Question: which of 15 crystals of space group P-6m2 has a net spin moment per atom of 2.50 μB, within 0.09 μB? The net spin moment per atom is calculated one candidate at a time with r2SCAN in GPAW. From earlier calculations, the density of states near the Fermi level of each candidate is known:

| candidate | DOS within 0.2 eV of the Fermi level (states/eV per atom) |
|---|---|
| Cs2TiPCl | 0.53 |
| MnNi3 | 0.90 |
| In2CuSnO6 | 0.09 |
| Co6WMo | 0.61 |
| NiAg9 | 0.40 |
| TaAlCo6 | 1.06 |
| Co6NiPt | 0.58 |
| MnCo3 | 0.86 |
| In2CuGeO6 | 0.08 |
| Co6NiIr | 0.77 |
| Mn4AsC2Cl | 0.32 |
| NbCrN2 | 0.55 |
| Fe9Ni | 1.04 |
| NiCu9 | 0.38 |
| Fe4AsC2Cl | 0.45 |

The choice of candidates follows a trend seen earlier for crystals of space group P-6m2. Those with a higher density of states near the Fermi level mostly have a larger net spin moment per atom.

Run 1, MnCo3: 2.20 μB. Too low. Fe9Ni, whose density of states near the Fermi level is 1.04 states/eV per atom, is higher in density of states near the Fermi level and gives 2.52 μB. The result is close enough to 2.50 μB, and the search ends with this crystal.